Using MACE-MPA-0 in MACE, we look for the biaxial strain in the (010) plane that brings the volume per atom of CoRu5Mo2 (Amm2) to 14.169 Å³, within 0.030 Å³. The set of possible runs is fixed: -1, 0, +1 and +2 %.

We start at 0 %, which gives 13.979 Å³. As stretching a crystal usually gives it more volume, and the result so far is too low, +1 % is tried next. It yields 14.162 Å³. That is within the tolerance, and the search is complete.